# W7Mo (P-4m2): locating the strain along [001] under uniaxial stress that yields a chosen volume per atom

For W7Mo (P-4m2), the strain along [001] under uniaxial stress is sought at which the volume per atom equals 16.24 Å³ to within 0.02 Å³. The volume per atom is calculated with PBE using GPAW 26.7.0. It should be recorded that runs were possible at -1.6, -0.8, 0, +0.8 and +1.6 % and at no other settings.

The initial run at -1.6 % returned 16.16 Å³. The present result is too low, and because stretching a crystal usually gives it more volume, the appropriate side of the range is clear. The next run, at -0.8 %, returned 16.23 Å³. The target is reached at -0.8 %, with 16.23 Å³, after two runs.